The aim is to find the strain along [111] under uniaxial stress at which the uniaxial stress of ZnS (zinc blende) equals 1.24 GPa to within 0.20 GPa. Calculations were performed with PBEsol in VASP 6.6.1. Calculations are available only at -2, -1, +1 and +2 %.

The search starts at −2 %, with a result of −2.42 GPa. The result is too low. The side of the next step is fixed by the fact that more stretching needs more tensile stress, and the run at −1 % gave −1.22 GPa. A linear estimate based on the last two runs gives about +1.1 %. Of the available settings, +1 % is closest. It yields 1.21 GPa. This meets the target within the tolerance, so the search terminates.